Which of 11 films that contain tungsten has a density of states near the Fermi level of 0.396 states/eV per atom, within 0.030 states/eV per atom? I calculated the density of states near the Fermi level with LDA in Quantum ESPRESSO, one candidate at a time.

Earlier calculations give the mean nearest-neighbour distance of all candidates, as listed below.

| candidate | crystal structure | film | mean nearest-neighbour distance (Å) |
|---|---|---|---|
| WMoSi4(100) | C2/m | 11.7 Å | 2.531 |
| AlCoW(0001) | P3_112 | 6.4 Å | 2.428 |
| WP(100) | Pnma | 11.4 Å | 2.431 |
| Nb2W3Mo2(001) | C2/m | 14.0 Å | 2.637 |
| ReW(010) | – | 9 Å, Re at the surface | 2.615 |
| WMo(100) | Cmmm | 9.4 Å | 2.625 |
| MnW3(0001) | R-3m | 3.6 Å | 2.335 |
| WO2(100) | rutile | 7.4 Å | 1.930 |
| WAs(110) | I4_1md | 4.7 Å | 2.532 |
| RuReW2(010) | – | 9 Å, Ru at the surface | 2.605 |
| WMo4(110) | I4/m | 9.9 Å | 2.605 |

Among films that contain tungsten, earlier results show that those with a larger mean nearest-neighbour distance mostly have a higher density of states near the Fermi level. I used this to guide the choice.

My first calculation was for ReW(010). The result is 1.082 states/eV per atom.

Since the result is too high, the next candidate has a smaller mean nearest-neighbour distance. I chose MnW3(0001) (2.335 Å), which gives 1.057 states/eV per atom.

Too high, so I looked for a smaller mean nearest-neighbour distance and took WO2(100) (1.930 Å). The result is 0.368 states/eV per atom.

I therefore take this crystal as the answer to the search, after three runs in total.